This section shows how the strain along [111] under uniaxial stress needed for a transverse strain of 0.29 % in CaO (rock salt) can be found by calculation. We accept a deviation of 0.04 % and use rev-vdW-DF2 in CP2K 2026.2. It should be kept in mind that runs are possible at -1.6, -0.8, +0.8 and +1.6 % and at no other settings.

At -0.8 %, the calculated value is 0.18 %. The current value is too low. From physics we expect the following: a crystal that is stretched in one direction usually shrinks across it. Following this, we continue with -1.6 % and obtain 0.36 %. At this stage we have tried the neighbouring settings -1.6 % and -0.8 %. The target of 0.29 % lies between their results, but neither falls within the tolerance, so the search stops here. The nearest result belongs to -1.6 % and equals 0.36 %. A linear estimate places the target at roughly -1.29 %.